### Finding the biaxial strain in the (11-20) plane that gives InAu3Sn4 (P-3m1) a target density

The question here is at which biaxial strain in the (11-20) plane the density of InAu3Sn4 (P-3m1) reaches 10.03 g/cm³, within 0.01 g/cm³, and we answer it with PET-MAD-S 1.6 calculations in UPET. Because runs can only be done at -2.25, -1.5, -0.75 and 0 %, the question has to be settled at one of these settings.

At 0 %, the first calculation yields 9.97 g/cm³. Our current value is too low. Physics points the way here: stretching a crystal usually lowers its density. Following that, we moved to -0.75 % and obtained 10.03 g/cm³. The result is within the tolerance, which completes the search after two runs.